Using PBEsol in VASP, we search for the biaxial strain in the (001) plane that gives MgZn2Cd2Te5 (Imm2) an in-plane stress of 0.429 GPa, within a tolerance of 0.100 GPa. Only the settings -2, -1, +1 and +2 % can actually be computed here.

At -2 %, the first result is -1.016 GPa. We are too low at the moment. Recall that more stretching needs more tensile stress. Following that, we try -1 % next, which gives -0.492 GPa. A linear estimate from the last two points puts the target near +0.8 %, so we run at +1 %, the closest setting, and get 0.458 GPa. This lands close enough to 0.429 GPa, and we stop.